Identifying a crystal with a specified minimum direct gap among crystals that contain germanium

The question is which of 11 crystals that contain germanium has a minimum direct gap within 0.100 eV of 4.358 eV. HSE06@PBE calculations in GPAW are done for one candidate at a time. The crystal structures had been relaxed with PBE+D3(BJ) before these calculations. Known values of mean atomic mass for each candidate are given in the table.

| candidate | structure | mean atomic mass (u) |
|---|---|---|
| Ga4GeSe8 | C2/m | 75.64 |
| GeAsSe | Pnna | 75.51 |
| MgGeO3 | P4mm | 28.99 |
| GeC | zinc blende | 42.32 |
| SiGe5P6 | Cm | 48.09 |
| SiGePb2N4 | P3m1 | 71.39 |
| GeSiC2 | R3m | 31.18 |
| Ga4GeS8 | C2/m | 46.77 |
| GeSn2Se4S2 | Cm | 76.67 |
| GeSnS4 | P2/m | 53.26 |
| GeO2 | I4/m | 34.88 |

Among crystals that contain germanium, a higher mean atomic mass has mostly gone together with a smaller minimum direct gap in earlier results, and the choice was made accordingly.

The search begins with SiGePb2N4, which gives 2.191 eV. The result is too low, so a crystal with a lower mean atomic mass is chosen next: GeC, with 42.32 u. It gives 4.392 eV. This is the crystal being searched for, and the search ends after two runs.